## Locating a given elastic constant C12 among crystals of space group P-3m1

To identify which of 11 crystals of space group P-3m1 had an elastic constant C12 of 246.7 GPa within 5.0 GPa, the candidates were calculated individually with PET-OMAD-S in UPET.

Earlier calculations had already provided the mean nearest-neighbour distance for each candidate, as shown below.

| candidate | mean nearest-neighbour distance (Å) |
|---|---|
| Si3Ge | 2.37 |
| In2PdSi2 | 2.57 |
| SrAl2C2 | 2.23 |
| Tl2PdSi2 | 2.60 |
| ZrW2N3 | 2.15 |
| Pb3TeSe2 | 3.08 |
| Ti3Mo3C2O4 | 2.16 |
| BaCd2Sb2 | 2.99 |
| Ga2PdSi2 | 2.48 |
| HfNb2 | 2.84 |
| Cd5PbSe6 | 2.83 |

Earlier results for crystals of space group P-3m1 showed that those with a larger mean nearest-neighbour distance mostly had a lower elastic constant C12, and this guided the choice of candidates. Starting with Ga2PdSi2, the calculation gave 58.5 GPa. To raise the result, a candidate with a smaller mean nearest-neighbour distance was selected, namely ZrW2N3 (2.15 Å). It gave 249.2 GPa. With this result the search was complete, as the crystal met the target.